Which biaxial strain in the (001) plane gives Al2O3 (C2/m) a minimum direct gap of 4.2 eV, within 0.1 eV? We address this with PBE calculations in GPAW. Calculations are available only at 0, +1.5, +3 and +4.5 %.

Our first run uses 0 % and returns 4.8 eV. A value that is too high results from the first, extreme setting. Only the settings on one side stay in play. +1.5 % follows and gives 4.5 eV. A linear estimate from the last two runs points to about +3.0 %. We run the closest available setting, +3 %. This yields 4.2 eV. The search is complete after three runs, as this result lies within the tolerance.

The full sequence of runs is summarized below.

```
strain (%)  minimum direct gap (eV)
0                               4.8
1.5                             4.5
3                               4.2
```